## Searching crystals of space group Pmc2_1 for a chosen minimum optical phonon frequency

We ask which of 11 crystals of space group Pmc2_1 has a minimum optical phonon frequency of 37 cm⁻¹, within 2 cm⁻¹. The minimum optical phonon frequency is calculated with PBEsol in the unnamed plane-wave code, one candidate at a time. Earlier calculations provide the volume per atom for all of the candidates, summarised in the table that follows.

```
candidate,volume per atom (Å³)
ZrTiSi2,16.00
MgZnO2,11.83
MgZnSe2,24.24
WSnO5,15.99
PdPtSi2,14.72
CoPtSi2,13.05
MgZnTe2,30.61
MgZnS2,20.87
PdPtSiGe,15.36
CdPbTe2,38.30
PtIrSi2,14.48
```

Among crystals of space group Pmc2_1, a larger volume per atom has mostly gone together with a lower minimum optical phonon frequency in earlier results, and the search makes use of this. Starting with MgZnO2, we obtain a minimum optical phonon frequency of 96 cm⁻¹. Being above the target, this result leads us to MgZnSe2, which has a larger volume per atom of 24.24 Å³. The calculation returns 47 cm⁻¹. As the value is too high, the next candidate should have a larger volume per atom. For MgZnTe2, with 30.61 Å³, the calculation gives 36 cm⁻¹. Since this result falls within the tolerance, this is the crystal that was sought, found after three runs.